The target is a longitudinal speed of sound of 4.88 km/s, within 0.06 km/s, among 13 crystals that contain selenium. We evaluate the candidates singly with PET-OMAD-S in UPET. The table lists the mean atomic mass of each candidate, which is already known.

| candidate | structure | mean atomic mass (u) |
|---|---|---|
| ZnCd4Se4S | Cm | 86 |
| Zn5SeS4 | Cm | 53 |
| Mg4Te3Se | Cm | 70 |
| Mg3CdSeS3 | R3m | 45 |
| La2YSe3 | Immm | 101 |
| K4Li4Se3S | I4mm | 38 |
| CdCu2SnTeSe3 | Amm2 | 90 |
| AgTeSe2 | I4/mmm | 98 |
| SiSe2 | P4_12_12 | 62 |
| Zn4Te3Se | R3m | 90 |
| Ge2SeS3 | R-3m | 53 |
| Li8SeS3 | Pm-3m | 19 |
| Ca2MgSe3 | P-3m1 | 57 |

The choice follows a trend in earlier results for crystals that contain selenium: a higher mean atomic mass usually comes with a lower longitudinal speed of sound.

1. The search starts with Zn4Te3Se and yields 3.84 km/s.
2. Since the value lies below the target, we choose a lower mean atomic mass and calculate Ca2MgSe3 (57 u), which gives 4.94 km/s.

That matches the target of 4.88 km/s, and the search stops after two runs.